The task is to find the share of Se replaced by S at which BiSbTe2Se (R3m) has a lattice parameter b of 4.2121 Å, within 0.0020 Å. For this, calculations are made with MACE-MPA-0+D3(BJ) in MACE. For this question, the settings at which runs can be carried out are 0, 33.3, 66.7 and 100 %, and no others.

At 0 %, the first run gives 4.2348 Å. The search was started at an extreme setting, and the result came out too high. Only one direction is left open. With 66.7 %, the next run yields 4.2111 Å. The result is close enough to the target, 4.2121 Å, and no further runs are needed. In total, two runs were made. For exactly 4.2121 Å, a setting of about 63.9 % would be needed, if the runs are interpolated.